Density of states near the Fermi level among crystals of space group I-42m

Target: a density of states near the Fermi level of 0.57 states/eV per atom, within 0.02 states/eV per atom. Candidates: 9 crystals of space group I-42m. Method: r2SCAN in VASP, one calculation at a time.

Below is the volume per atom for each candidate, taken from earlier calculations.

| candidate | volume per atom (Å³) |
|---|---|
| KYNb2O6 | 12.551 |
| LaLuTi2O6 | 11.705 |
| KLaNb2O6 | 13.003 |
| Cu2HgSbS4 | 22.002 |
| KLaRu2O6 | 12.136 |
| RbScTa2O6 | 12.396 |
| CoCu2GeTe4 | 26.504 |
| Ga4SbPN2 | 17.158 |
| KScNb2O6 | 12.140 |

Earlier data on crystals of space group I-42m help here. Those with a larger volume per atom tend to have a lower density of states near the Fermi level. So the volume per atom points to the next candidate. Start with KYNb2O6. Result: 0.38 states/eV per atom. Too low. Next comes a crystal with a smaller volume per atom, LaLuTi2O6 (11.705 Å³). Result: 0.58 states/eV per atom. That is close enough to 0.57 states/eV per atom. This crystal is the answer.